### Finding the biaxial strain in the (0001) plane that gives MoSnS4 (P-6m2) the wanted volume per atom

For MoSnS4 (P-6m2), I'm looking for the biaxial strain in the (0001) plane that gives a volume per atom of 19.69 Å³ ± 0.03 Å³, using PBE+D3(BJ) in VASP. The settings we could run are -0.75, 0, +0.75 and +1.5 %. Nothing in between was computed.

At 0 % the result is 19.44 Å³. The value so far is too low. Since stretching a crystal usually gives it more volume, the next run goes to +1.5 %, which gives 19.90 Å³. Drawing a straight line through the last two results puts the target near +0.82 %. I ran the nearest setting, +0.75 %, and got 19.69 Å³. Close enough to the target of 19.69 Å³. Done after three runs.

All runs described above are collected in the table below, in run order.

```
strain (%),volume per atom (Å³)
0,19.44
1.5,19.90
0.75,19.69
```